Screening crystals that contain potassium by electronic permittivity

Search among 13 crystals that contain potassium for an electronic permittivity of 5.15, within 0.10. Each candidate is calculated separately with PBEsol, using the unnamed code.

For each candidate, the minimum direct gap is already available from previous calculations:

```
candidate	minimum direct gap (eV)
K2TiF6 (P-3m1)	5.02
KZnF3 (cubic perovskite)	5.52
KScHf2O6 (I-42m)	3.29
K2SiF6 (Fm-3m)	7.46
CsKTl2O2 (P-1)	1.40
KCl (rock salt)	5.10
KNbO3 (R3m)	3.05
KLaSn2O6 (P4/mmm)	2.05
KTaO3 (R-3)	4.70
KNbO3 (R-3)	4.04
KSrCO3F (P-6m2)	4.19
K2TaNbO6 (Fm-3m)	1.80
RbKBi2F8 (P2/m)	4.63
```

The choice is guided by earlier results for crystals that contain potassium: in these, a larger minimum direct gap mostly comes with a lower electronic permittivity. First candidate: KZnF3, with 2.43. To raise the result, KLaSn2O6 is taken next, with a smaller minimum direct gap of 2.05 eV. It gives 4.67. Too low. Next is a crystal with a smaller minimum direct gap, namely CsKTl2O2 (1.40 eV), which gives 5.15. CsKTl2O2 meets the target with 5.15, after three runs.